Which of 8 germanium-doped crystals that contain sulfur had a gap between filled and empty levels of 1.52 eV, within 0.06 eV? To find out, we calculated the gap between filled and empty levels of one candidate at a time, using r2SCAN+D3(BJ)-ATM in the unnamed plane-wave code.

Before starting, we collected the change in volume per atom of every candidate from earlier calculations, as shown in the following table.

```json
[
  {"candidate": "BiAs2S4", "crystal structure": "P1", "defect": "Ge-doped, cell of 28 atoms", "change in volume (%)": -0.70},
  {"candidate": "SrCu2SiS4", "crystal structure": "I-42m", "defect": "Ge-doped, cell of 32 atoms", "change in volume (%)": 0.83},
  {"candidate": "SiS2", "crystal structure": "P2_1/c", "defect": "Ge-doped, cell of 36 atoms", "change in volume (%)": 0.58},
  {"candidate": "InS", "crystal structure": "Pnnm", "defect": "Ge-doped, cell of 32 atoms", "change in volume (%)": -1.31},
  {"candidate": "ZnCu2SiS4", "crystal structure": "Pmn2_1", "defect": "Ge-doped, cell of 32 atoms", "change in volume (%)": 0.86},
  {"candidate": "Al4Se3S", "crystal structure": "P3m1", "defect": "Ge-doped, cell of 32 atoms", "change in volume (%)": -0.34},
  {"candidate": "ZnS", "crystal structure": "R3m", "defect": "Ge-doped, cell of 40 atoms", "change in volume (%)": 0.80},
  {"candidate": "GaS", "crystal structure": "P6_3/mmc", "defect": "Ge-doped, cell of 32 atoms", "change in volume (%)": -0.13}
]
```

Among germanium-doped crystals that contain sulfur, a larger change in volume per atom had mostly gone together with a larger gap between filled and empty levels in earlier results. This pattern helped us decide which candidate to try.

We started with Ge-doped ZnS. Its gap between filled and empty levels was 0.00 eV. This was too low, so next we chose a crystal with a larger change in volume per atom: Ge-doped ZnCu2SiS4, whose change in volume per atom is 0.86 %. It gave 1.49 eV. Its result fell within the tolerance of the target, and we ended the search after two runs.